### Finding the pressure that gives BP (zinc blende) a set band gap

The aim is to find the pressure that gives BP (zinc blende) a band gap of 1.12 eV, to within 0.01 eV. We run calculations with PBEsol in Elk to find it. Only the following settings are possible for the runs: 0, 3, 6 and 12 GPa.

The first result, at 3 GPa, is 1.09 eV. The value is too low. With only one run, we do not know which direction helps. We try 6 GPa next and get 1.07 eV. The last two runs give a linear estimate of about -1.5 GPa. The nearest available setting is 0 GPa. It gives 1.12 eV. So the target of 1.12 eV is met within the tolerance. It took three runs.